Goal of this workflow: a mean nearest-neighbour distance of 2.1584 Å (within 0.0050 Å) for ZrHfCr2N4 (Cmmm), reached by adjusting the biaxial strain in the (001) plane. Each run is a SevenNet-l3i5 calculation in SevenNet. Calculations are possible at -4.5, -3, -1.5 and 0 %, and at no other settings.

To begin, we calculate at 0 %. The result is 2.1888 Å.

Running −3 % next gives 2.1239 Å. This setting was chosen because the value was too high and stretching a crystal usually moves its atoms apart.

From the last two runs, a linear estimate lands at about −1.4 %. The closest setting we have is −1.5 %. There the value is 2.1564 Å.

The result falls within the tolerance, which completes the search.

Every run so far appears in the table below, in the order in which it was made.

| strain (%) | mean nearest-neighbour distance (Å) |
|---|---|
| 0 | 2.1888 |
| −3 | 2.1239 |
| −1.5 | 2.1564 |